### Finding the pressure at which CdSnO2 (P4mm) reaches a set volume per atom

Using rev-vdW-DF2 in VASP 6.6.1, runs at several settings of pressure are made until the volume per atom of CdSnO2 (P4mm) lies within 0.1 Å³ of 17.1 Å³. Results can be obtained for 0, 0.5, 1 and 2 GPa, and for no other settings.

The first run, at 1 GPa, gives 16.8 Å³.

The value so far is too low. Since pressure lowers the volume per atom, the next setting is 0 GPa, which gives 17.4 Å³.

The straight line through the last two points meets the target near 0.50 GPa. Next, then, is 0.5 GPa, with 17.1 Å³.

Since this lies within the tolerance of the target value, no further runs are needed.